**Matching a set change in volume per atom among indium-doped crystals**

Which of 11 indium-doped crystals has a change in volume per atom of 1.7 %, within 0.1 %? The change in volume per atom is calculated with LDA in the unnamed code, one candidate at a time. Known distance to the site's neighbours of the candidates, from earlier calculations, is listed below.

\begin{tabular}{lrrr}
\hline
candidate & crystal structure & defect & mean distance to neighbours (Å) \\
\hline
MgSc4Al2Cd & R-3m & In-doped, cell of 32 atoms & 2.951 \\
BaSrNb2O6 & Fm-3m & In-doped, cell of 30 atoms & 2.088 \\
SnPb2Se3 & P-1 & In-doped, cell of 24 atoms & 2.946 \\
Mg2ZnCd2HgTe6 & C2 & In-doped, cell of 36 atoms & 2.817 \\
Co3Pd & Pmm2 & In-doped, cell of 32 atoms & 2.578 \\
MoN & P6\_3mc & In-doped, cell of 32 atoms & 2.277 \\
Ti2Ga & P6\_3/mmc & In-doped, cell of 36 atoms & 2.824 \\
CdPbTe2 & R-3m & In-doped, cell of 28 atoms & 3.084 \\
Si3Ge3N8 & Imm2 & In-doped, cell of 28 atoms & 2.018 \\
Zr2HfTiO8 & I-4 & In-doped, cell of 48 atoms & 2.072 \\
SiGe9 & R3m & In-doped, cell of 40 atoms & 2.529 \\
\hline
\end{tabular}

Earlier results for indium-doped crystals show that those with a larger distance to the site's neighbours mostly have a smaller change in volume per atom. This guides the choice here. First: In-doped SiGe9, with a change in volume per atom of 1.1 %. Below the target. A smaller distance to the site's neighbours is tried with In-doped MoN (2.277 Å), which gives 1.7 %. This crystal is the one looked for, found after two runs.